For NaBr2F (P4/mmm), we look for the pressure that brings the lattice parameter c to 7.174 Å, within 0.002 Å. Each run uses LDA in SIESTA. We can only run calculations at 0, 0.5, 1 and 1.5 GPa, so those are the settings we have to work with.

At 0 GPa, our first calculation gives 7.205 Å. Right now we are too high. Here the physics helps: pressure usually shortens the lattice parameters. That points us to 1 GPa, which gives 7.190 Å. We move in the right direction, just not far enough. Next comes 1.5 GPa, and it gives 7.175 Å. That is within the tolerance, so we stop here after three runs.

Below, the runs appear in the order we made them, each one as described above.

```
pressure (GPa)	c (Å)
0	7.205
1	7.190
1.5	7.175
```